This example asks at which pressure the lattice parameter c of Sb2CO5 (Imm2) equals 13.47 Å, to within 0.02 Å. We answer it by calculations in VASP 6.6.1 with PBE+D3(BJ). Calculations are available only at the following settings: 0, 1.5, 3 and 4.5 GPa.

Our starting point is 3 GPa, which gives 13.25 Å. The value so far is too low. Since pressure usually shortens the lattice parameters, the next setting should lie on the side this indicates, so we try 0 GPa. It gives 13.47 Å. This lies close enough to the target, and we stop here.